The task is to find, among 11 crystals that contain selenium, one with a minimum direct gap of 0.305 eV within 0.060 eV. Candidates are calculated one by one with LDA in VASP. All structures come from an earlier relaxation with PBE.

The table lists the known mean atomic mass of every candidate.

| candidate | mean atomic mass (u) |
|---|---|
| GeSnTeSe (R3m) | 99.48 |
| Mg4Te3Se (P3m1) | 69.87 |
| BiSeI (Pnma) | 138.28 |
| Cd3SeS2 (P3m1) | 80.05 |
| In2CdSe4 (I-4) | 93.99 |
| Zn2SeS (R3m) | 60.45 |
| Pb6SeS5 (P-3m1) | 123.54 |
| Zn5TeSe3S (Imm2) | 72.35 |
| BeSe (wurtzite) | 43.99 |
| MgZn3CdSe5 (R3m) | 72.77 |
| Pb3SeS2 (C2/m) | 127.45 |

Among crystals that contain selenium, a higher mean atomic mass has mostly gone with a smaller minimum direct gap in earlier results, and the search uses this as a guide.

The calculation for Cd3SeS2 comes first and yields 0.412 eV.

To lower the result, a crystal with a higher mean atomic mass is taken: In2CdSe4 (93.99 u). Its result is 0.751 eV.

The rule of thumb fails for In2CdSe4, whose result moved away from the target. The mean atomic mass does not settle the matter alone. To lower the result, a crystal with a higher mean atomic mass is taken: GeSnTeSe (99.48 u). Its result is 0.396 eV.

This is too high, so the next candidate has a higher mean atomic mass: Pb6SeS5, at 123.54 u. It gives 0.306 eV.

Its result meets the target of 0.305 eV within the tolerance, and the search among the crystals ends.